Using PBEsol in VASP 6.6.1, we will search for the pressure at which the lattice parameter a of W2MoO9 (P4/mmm) comes to 3.7818 Å, allowing a deviation of 0.0020 Å. Before you choose, check which settings are available. The calculations exist only for 0, 2, 4 and 8 GPa.

To begin, a run at 2 GPa yields 3.7922 Å.
So far the value is too high. Since pressure usually shortens the lattice parameters, the next setting should lie on the side this points to, so we try 4 GPa. It gives 3.7822 Å.
That is within the tolerance of the target, so the search is finished.